### Tuning the transverse speed of sound of Si (diamond) by share of Si replaced by C

The aim is to find the share of Si replaced by C at which Si (diamond) has a transverse speed of sound of 5.725 km/s, to within 0.300 km/s. The runs use PET-OMat-S in UPET. Only the settings 0, 37.5, 62.5, 75 and 100 % are available, so the search is limited to these values.

The first run, at 37.5 %, gives 6.532 km/s. That is too high. One run does not show which way to go, so a second run follows at 75 %. It gives 8.593 km/s.

Wrong direction. Going to the other side, at 0 %, gives 5.118 km/s. We end the search without a match. The neighbouring settings 0 % and 37.5 % bracket the target of 5.725 km/s, yet both miss the tolerance. 0 % comes closest, giving 5.118 km/s, and a linear estimate puts the target at about 16 %.